A Fermi velocity of 7.9 ×10⁵ m/s, within 0.1 ×10⁵ m/s, is wanted from one of 12 crystals that contain tungsten. Calculations with LDA in FLEUR test the candidates one after another. The structures were relaxed beforehand with r2SCAN.

The candidates and their known mean atomic mass are as follows.

| candidate | mean atomic mass (u) |
|---|---|
| AlWCN (P3m1) | 59 |
| VWCN (R3m) | 65 |
| IrW (P4/mmm) | 188 |
| WSe3 (ReO3 type) | 105 |
| VWN2 (Pmm2) | 66 |
| TaPtIrW (Pmm2) | 188 |
| RhW (P4/mmm) | 143 |
| CuPt2W (P4/mmm) | 159 |
| Nb2W (I4/mmm) | 123 |
| WMo2 (CdI2 type) | 125 |
| WMo2 (Fmmm) | 125 |
| WSiC2 (P-4m2) | 59 |

Earlier results on crystals that contain tungsten show mean atomic mass and Fermi velocity rising together in most cases. So a higher mean atomic mass points to a higher Fermi velocity.

1. Starting with WSiC2, we obtain 4.0 ×10⁵ m/s.
2. This lies below the target. We move to a higher mean atomic mass and pick IrW (188 u). It gives 7.9 ×10⁵ m/s.

So this crystal is the one. The search took two runs.